## Si2GeO6 (C222): the strain along [100] under uniaxial stress that gives a wanted uniaxial stress

Question: which strain along [100] under uniaxial stress gives Si2GeO6 (C222) a uniaxial stress of 0.595 GPa, to within 0.100 GPa? Runs with the unnamed code at the r2SCAN level settle it. The possible settings are -1, -0.5, +0.5 and +1 %, and no others.

The first run, at -1 %, gives -1.255 GPa. The current value is too low. More stretching needs more tensile stress, so -0.5 % is the next choice, and it gives -0.635 GPa.

A straight line through the last two runs reaches the target near +0.49 %. The nearest available setting, +0.5 %, gives 0.634 GPa. The target, 0.595 GPa, is met within tolerance, and the search ends.